Which of 14 crystals that contain silicon had a minimum direct gap of 1.48 eV, within 0.09 eV? To find out, we calculated the minimum direct gap of one candidate at a time, using HSE06 in PySCF. The structures used here came from an earlier relaxation with r2SCAN.

For every candidate, the mean atomic mass was known in advance. It is given in the table below.

```
candidate      structure  mean atomic mass (u)
SiSnPb2As4           I-4                 107.6
SiGe                Pmna                  50.4
LiAlSi      half-Heusler                  20.7
TiSiO4              Cmmm                  23.3
SiGe5               P3m1                  65.2
Si2GeSn              R3m                  61.9
SiSn               P-6m2                  73.4
Si2Sn              I-4m2                  58.3
Si3Ge              P-4m2                  39.2
ZrSiO4              Cmmm                  30.6
SiC             wurtzite                  20.0
Si5GeSn2            Cmm2                  56.3
SiGe               P-6m2                  50.4
Ru4Si3Ge              R3                  70.1
```

We used a trend seen in earlier results for crystals that contain silicon: those with a higher mean atomic mass mostly had a smaller minimum direct gap. This guided which candidate we picked.

1. The search started with SiSnPb2As4. The calculation gave 0.64 eV.
2. We were below the target. Following the rule of thumb, we tried SiSn, whose mean atomic mass of 73.4 u is lower. The result was 0.74 eV.
3. The result was below the target. We therefore picked Si2Sn, with a lower mean atomic mass of 58.3 u, and got 0.93 eV.
4. This was too low, so next we chose a crystal with a lower mean atomic mass: SiGe (Pmna), whose mean atomic mass is 50.4 u. It gave 1.21 eV.
5. Using a linear estimate from the last two results, we expected the target at a mean atomic mass of about 42.8 u. Among the remaining candidates, Si3Ge was nearest, at 39.2 u. It gave 1.51 eV.

Its result fell within the tolerance of the target, and we ended the search after five runs.